This page records a search for the biaxial strain in the (11-20) plane at which the minimum direct gap of AlGaInN3 (P3m1) comes to 1.88 eV, with a tolerance of 0.03 eV. All runs use PBE in Quantum ESPRESSO. Only the settings -1.5, -0.75, 0, +0.75 and +1.5 % are available for runs.

We start at 0 %, which gives 1.77 eV.

The value is too low, but one run alone does not tell us which way to move. A second run at +0.75 % gives 1.61 eV.

A linear estimate from the last two runs gives about -0.52 %. The nearest setting we can use is -0.75 %, and it yields 1.87 eV.

That is close enough to the target of 1.88 eV, and the search stops after three runs.